# The lattice parameter b of AlBN2 (C2/m) as a function of pressure

I now ask what pressure brings the lattice parameter b of AlBN2 (C2/m) to 2.7566 Å, allowing a tolerance of 0.0020 Å. To find out, I carried out a series of rev-vdW-DF2 calculations in VASP. Calculations are available only at the following settings: 0, 1.5, 3 and 4.5 GPa.

At 1.5 GPa, the starting point, the result is 2.7457 Å. It is known that pressure usually shortens the lattice parameters. With the current value too low, this points me towards 0 GPa, where the result is 2.7568 Å. The result falls within the tolerance, and two runs were enough to reach it. If I interpolate between the runs, the value 2.7566 Å itself corresponds to about 0.03 GPa.